At which share of W replaced by Nb does the work function of W2Te3S (single layer) equal 4.940 eV, within 0.009 eV? PBEsol calculations in GPAW 26.7.0 are used to answer this. Runs are available at 25, 50, 75 and 100 % and at no intermediate or further settings.

Starting at 100 %, the calculated value is 5.133 eV. The first run used a setting at one end of the available range, and the result was too high. Only settings on one side are therefore left, and 75 % was run next. It gave 5.044 eV. A linear estimate from the last two results gives about 46 %. The closest setting that can be used is 50 %, and it gives 5.009 eV. Continuing in the same direction to 25 % gives 4.946 eV, as the previous step was too short. This is within the tolerance, so the search ends after four runs.